This section identifies which of 10 single layers has a work function of 5.64 eV, within 0.04 eV. The work function is calculated for one candidate at a time with PBE+D3(BJ) in VASP.

Values of mean nearest-neighbour distance for the candidates, obtained in earlier calculations, are collected in the table below.

```
candidate  mean nearest-neighbour distance (Å)
TaMoSe4                                  2.558
ScNbSe2S2                                2.522
ScPd5I2                                  2.750
HfTe3                                    2.886
NbMoSe4                                  2.555
Hf3TaSe8                                 2.639
Ta2Se3S                                  2.528
VSn2S6                                   2.467
VSnSe3S                                  2.471
VRhGe2Te6                                2.597
```

In earlier work on single layers, crystals with a larger mean nearest-neighbour distance were mostly found to have a smaller work function. The search uses this tendency to select candidates.

1. For the first candidate, NbMoSe4, the calculation gives 5.45 eV.
2. The value lies below the target. The search therefore moves to ScNbSe2S2, with a smaller mean nearest-neighbour distance of 2.522 Å, and obtains 5.75 eV.
3. Joining the two latest results by a straight line gives a mean nearest-neighbour distance of roughly 2.534 Å for the target. Among those left, Ta2Se3S (2.528 Å) is nearest, and its result is 5.49 eV.

The search ended without a match. The results so far and the rule that guided the search place the wanted crystal at a mean nearest-neighbour distance between 2.522 Å and 2.528 Å, but none of the untried candidates lies in that range. The closest result was that of ScNbSe2S2, at 5.75 eV.